### Which of the films with (111) faces has the target ionisation energy?

We look for a crystal with an ionisation energy of 7.70 eV, give or take 0.10 eV, among 12 films with (111) faces. The ionisation energy is computed for one candidate after another, with PBE in VASP.

Below is the band gap of each candidate, as found in earlier calculations.

| candidate | crystal structure | film | band gap (eV) |
|---|---|---|---|
| Mg3P2(111) | Pn-3m | 13.9 Å | 1.31 |
| Rb2SnBr6(111) | Fm-3m | 6.4 Å | 1.73 |
| CdF2(111) | fluorite | 15.9 Å | 2.98 |
| Cs2PbCl6(111) | Fm-3m | 18.8 Å | 1.49 |
| Li2O(111) | antifluorite | 10.7 Å | 2.95 |
| SrF2(111) | fluorite | 6.8 Å | 6.21 |
| PbF2(111) | fluorite | 13.8 Å | 4.27 |
| Si3F(111) | – | 10 Å, H-capped, F at the surface | 0.92 |
| Tl2SnCl6(111) | Fm-3m | 17.8 Å | 2.56 |
| Mg2Sn(111) | antifluorite | 15.7 Å | 0.16 |
| Rb2TeCl6(111) | Fm-3m | 18.3 Å | 2.70 |
| Si3H(111) | – | 10 Å, H-capped, H at the surface | 1.14 |

Past results for films with (111) faces point the way: a larger band gap has mostly come with a higher ionisation energy, and the choice follows from that. We start with PbF2(111), which gives an ionisation energy of 6.69 eV. That is too low, so a crystal with a larger band gap is next: SrF2(111), whose band gap is 6.21 eV. It gives 7.63 eV. This is the crystal we were looking for, so the search stops here.